### Selecting from crystals that contain lanthanum by volume per atom

Out of 8 crystals that contain lanthanum, one with a volume per atom of 15.6 Å³ is sought, within 0.8 Å³. Each candidate is calculated in turn with MACE-MPA-0 in MACE. The known mean atomic masses of the candidates are listed below.

```
candidate  structure  mean atomic mass (u)
LaCd2Ge2       P-3m1                   102
YbLaAl2O6      P-3m1                    46
La3PbAs3S      P-6m2                   110
LaSc2TiO6        R32                    37
Sr2LaRuO6        R-3                    51
La3TaO7       C222_1                    65
La2MgMoO6        R-3                    49
La2I3Br3         P-6                   112
```

For crystals that contain lanthanum, earlier results show that the volume per atom is mostly larger where the mean atomic mass is higher. This helps in choosing which candidate to try. The first calculation, for La2I3Br3, gives 36.6 Å³. The value lies above the target, so the next candidate needs a lower mean atomic mass. La2MgMoO6, with 49 u, gives 13.0 Å³. The last two results, on a straight line, point to a mean atomic mass of about 56 u. Among those left, Sr2LaRuO6 is closest with 51 u. Its result is 15.1 Å³. This crystal is the one that was looked for, and the search ends after three runs.